Candidates: 9 sheets that contain aluminium. Target ionisation energy: 7.866 eV, within 0.100 eV. Method: PBE+D3(BJ) in VASP, one candidate at a time.

Earlier calculations supply the mean nearest-neighbour distance for each candidate. The table below gives them.

| candidate | form | mean nearest-neighbour distance (Å) |
|---|---|---|
| Al2TeSe | 2 layers | 2.55 |
| Al2PCl | 2 layers | 2.25 |
| MgAl2S4 | single layer | 2.26 |
| AlInTe3 | single layer | 2.75 |
| AlGaIn2Se6 | single layer | 2.50 |
| AlClO | 2 layers | 2.01 |
| Al2SeS | single layer | 2.38 |
| AlCl3 | 5 layers | 2.33 |
| AlGaCl6 | single layer | 2.34 |

Earlier results for sheets that contain aluminium show a trend. Those with a larger mean nearest-neighbour distance mostly have a lower ionisation energy. This guides the choice. First up: AlInTe3, with a calculated ionisation energy of 4.933 eV. The result falls short of the target. So the search moves to a smaller mean nearest-neighbour distance, picking MgAl2S4 (2.26 Å). The result is 5.319 eV. This undershoots. The search turns to AlClO, whose mean nearest-neighbour distance is smaller at 2.01 Å. The result is 7.850 eV. This crystal meets the target of 7.866 eV. The search stops.